You wanted to know at which strain along [11-20] under uniaxial stress ScAl2In3N6 (P31m) has a band gap of 1.157 eV, to within 0.005 eV. I ran AM05 in VASP 6.6.1 at several settings to find out. For the geometries, I used structures relaxed with PBE. For the setting itself, the options are limited to -2.4, -1.6, -0.8 and 0 %.

The run at 0 % came first, with 1.265 eV. After the first result came back too high at an end of the range, the search could only go one way. -0.8 % was next in line and returned 1.230 eV. A straight line through the last two runs reaches the target at about -2.47 %. The nearest setting available is -2.4 %, which gave 1.157 eV. This lands close enough to the target of 1.157 eV, and the search ended after three runs.